The share of V replaced by Mn at which the density of VFeCoSi (F-43m) equals 7.38 g/cm³ within 0.02 g/cm³ is sought. Calculations are carried out with PBE in VASP. Only the settings 0, 25, 50, 75 and 100 % are available for runs.

A first calculation at 100 % yields 7.48 g/cm³. The first run was made at the extreme setting of the range, and the value obtained there was too high. Only settings on one side remain, so 75 % is run next. It gives 7.39 g/cm³. The search therefore ends, the target of 7.38 g/cm³ having been reached within the tolerance after two runs.